Searching among crystals that contain zinc for a chosen mean nearest-neighbour distance

Among 11 crystals that contain zinc, the aim is one with a mean nearest-neighbour distance of 2.4630 Å, give or take 0.0300 Å. The mean nearest-neighbour distance is calculated with r2SCAN+D3(BJ) in the unnamed plane-wave code for one candidate after another.

Already on hand for all candidates is the mean atomic mass, given below.

```
candidate               mean atomic mass (u)
Mg2ZnCdTe4 (Pm)                        92.10
BaZnSO (Cmcm)                          62.69
LiZnP (half-Heusler)                   34.43
ZnHgTeSe (P3m1)                       118.14
Zn2SiGeSe6 (R3)                        70.53
BaSrZn2S2O2 (Amm2)                     56.48
MgZn2O3 (P3m1)                         33.84
Zn5Te2Se2S (R3m)                       77.21
Zn3CdTe4 (P-43m)                      102.37
ZnH10C10Br4N2 (P2_1/c)                 20.12
ZnGa2CdCu2S6 (P1)                      53.06
```

Guided by earlier results for crystals that contain zinc, the search relies on the finding that those with a higher mean atomic mass mostly show a larger mean nearest-neighbour distance.

1. The first candidate is MgZn2O3, and its mean nearest-neighbour distance comes out as 1.9610 Å.
2. Since the value is below the target, Zn2SiGeSe6 follows, its mean atomic mass of 70.53 u being higher. It returns 2.3975 Å.
3. Going by a straight line through the last two results, the target should sit at a mean atomic mass of about 76.04 u. Next comes Zn5Te2Se2S (77.21 u), giving 2.4563 Å.

This is the crystal the search was looking for, found after three runs.